At which pressure does the minimum direct gap of MoTe2O9 (P-3m1) reach 2.9 eV, within 0.1 eV? We answer this with GLLB-SC calculations in GPAW 26.7.0. Before these calculations, each structure was relaxed with PBEsol. Calculations are available only at 0, 3, 6 and 9 GPa.

We begin at 0 GPa and obtain 2.2 eV. Since the first run used an end setting and fell short, the remaining candidates lie on one side only. The next run, at 6 GPa, gives 2.6 eV.

A linear estimate from the last two runs points to about 10.5 GPa. We run the nearest setting, 9 GPa, and obtain 2.9 eV. This is within tolerance of the target, and no further runs are needed.